In this part we want to find the pressure at which the effective hole mass of VPb2Se2ClO8 (P2_1) reaches 3.886 mₑ, within 0.010 mₑ. To answer this we ran calculations with r2SCAN in GPAW. Only the settings 0, 2, 4 and 6 GPa were possible for the runs.

The first run, at 0 GPa, gives 3.766 mₑ.

The value from the first run, at the extreme setting, was too low. With only one direction left to go, we moved on to 4 GPa. This run gave 3.884 mₑ.

That is within the tolerance, so the search stops here.